Choice of biaxial strain in the (001) plane for a set volume per atom of WMoSi2Ge2 (Cm)

Which biaxial strain in the (001) plane gives WMoSi2Ge2 (Cm) a volume per atom of 14.445 Å³? The tolerance is 0.050 Å³. Runs with PBEsol in SIESTA 5.4.2 settle this. Only the settings -2, -1, 0, +1 and +2 % are available for runs.

At +2 % the result is 14.705 Å³.
The result up to now is too high. The relevant fact is that stretching a crystal usually gives it more volume. This points toward 0 %. At 0 % the value is 14.222 Å³.
A straight line through the last two runs reaches the target at about +0.9 %. The nearest available setting is +1 %. It gives 14.462 Å³.
This is close enough to the target. No further runs are needed.